Target: a lattice parameter a of 3.1828 Å for NbW3SeS7 (P3m1), within 0.0020 Å. Variable: pressure. Method: rev-vdW-DF2 in VASP. For this search, runs are limited to 0, 1, 2 and 4 GPa.

Run 1 is made at 0 GPa. Result: 3.2191 Å. The current value is too high. Since pressure usually shortens the lattice parameters, the next run moves to 1 GPa, which gives 3.2096 Å.

By a linear estimate through the last two points, the target lies at about 3.8 GPa. The next run uses 4 GPa and yields 3.1838 Å. This meets the target of 3.1828 Å within the tolerance, and the search is complete after three runs.